## A crystal with the wanted shear modulus among crystals of space group Amm2

To find a shear modulus of 26 GPa within 4 GPa among 12 crystals of space group Amm2, we calculated the candidates one at a time with PET-OMAD-S in UPET 0.3.1.

The mean nearest-neighbour distance of every candidate is already known from earlier calculations:

| candidate | mean nearest-neighbour distance (Å) |
|---|---|
| Cd4Te3Se | 2.73 |
| Ta3WMo2 | 2.71 |
| Ba2Ge5Sn | 2.85 |
| TaVIn2O8 | 1.83 |
| Ta2Nb3C5 | 2.25 |
| ZnAl4Ag2Pd | 2.63 |
| Ti4NbW2MoSi8 | 2.58 |
| Pd2Pt4Ge3 | 2.50 |
| Ti2NbVSi8 | 2.47 |
| Cu5AuSn2 | 2.63 |
| Nb3B2C | 1.96 |
| Ta2NbCN2 | 2.10 |

In earlier results for crystals of space group Amm2, the ones with a larger mean nearest-neighbour distance have mostly had a lower shear modulus. We use this to pick the next candidate.

The search begins with Ti2NbVSi8, at 90 GPa. Since that is too high, we pick Ba2Ge5Sn, whose mean nearest-neighbour distance is larger at 2.85 Å. Its result is 20 GPa. Going by a linear estimate through the last two results, the target needs a mean nearest-neighbour distance of about 2.82 Å. Next is Cd4Te3Se, closest at 2.73 Å, which gives 14 GPa. Cd4Te3Se didn't behave as the rule of thumb suggests, and the result drifted from the target. Other factors besides the mean nearest-neighbour distance matter here, and we keep going. Since that is too low, we pick ZnAl4Ag2Pd, whose mean nearest-neighbour distance is smaller at 2.63 Å. Its result is 25 GPa. This crystal is the one we were after, and the search ends.